## MoTe4Br (single layer): finding the right strain along the line at right angles to a shortest lattice vector under uniaxial stress for a target electron affinity

Task: tune the strain along the line at right angles to a shortest lattice vector under uniaxial stress until MoTe4Br (single layer) has an electron affinity of 3.950 eV, within 0.004 eV. All runs are PBE in GPAW. Structures come from an earlier relaxation with PBEsol. The available settings are limited to -1, 0, +1 and +2 %, and the answer must be sought among these.

The first run, at +2 %, gives 3.939 eV. Since the first run already used an extreme setting and its value was too low, the search can only move one way. 0 % is next and gives 4.032 eV. 0 % and +2 % enclose the target. Trying +1 %, which sits between them, gives 3.948 eV. That is within the tolerance, so the search stops here after three runs.